Calculations with r2SCAN in the unnamed code are used to answer one question: at which isotropic strain does GaSb (zinc blende) reach a pressure of −3.2 GPa, within 0.2 GPa? The choice is restricted. Runs are possible at +0.5, +1, +2, +2.5 and +3 %, and not at values in between.

We start at +1 %. The result is −1.5 GPa. Here the result is too high. Since compressing the lattice raises the pressure, we can tell where to look rather than guess. The next run uses +2.5 %, and it yields −3.3 GPa.

At +2.5 % we obtain −3.3 GPa, and the target is met. In total the search took two runs. An interpolation between the runs puts the exact value of −3.2 GPa at about +2.417 %.